This section seeks the share of Si replaced by Sn for which Si5GeN8 (Pm) attains a mean nearest-neighbour distance of 1.744 Å, allowing a deviation of 0.008 Å. The mean nearest-neighbour distance is calculated with PET-OMat-S using UPET 0.3.1. Runs were possible at 0, 20, 60, 80 and 100 % only, and the discussion below is confined to these settings.

As a starting point, the calculation at 60 % gives 1.847 Å. As the value exceeds the target and the direction of change is not yet known, a second run is carried out at 80 %. It gives 1.907 Å. A linear estimate based on the last two runs places the target near 26 %. The closest setting that can be used is 20 %, and there the result is 1.770 Å. Linear estimation from the two latest runs suggests a setting of about 9 %. The nearest available choice, 0 %, is calculated next and yields 1.749 Å. This is sufficiently close to the target value of 1.744 Å, and the search ends here.